Calculations with PBE in Quantum ESPRESSO 7.5 are used to determine the strain along [1-100] under uniaxial stress at which GaInO3 (R-3) reaches a volume per atom of 11.498 Å³, allowing a deviation of 0.004 Å³. Calculations are available only at -2.4, -1.6, -0.8 and 0 %, so the answer can be given only in terms of these settings.

At 0 %, the initial run produces 11.540 Å³.

The value obtained so far is too high, and since stretching a crystal usually gives it more volume, the next run was placed at -0.8 %, which gave 11.509 Å³.

This is closer to the target but still short of it, and the search therefore continues in the same direction at -1.6 %, which yields 11.488 Å³.

At this point the search stops without success. The results for -1.6 % and -0.8 % enclose the target of 11.498 Å³, yet these neighbouring settings both miss the tolerance. Of the two, -1.6 % comes closest with 11.488 Å³, and a linear estimate between them puts the target at approximately -1.22 %.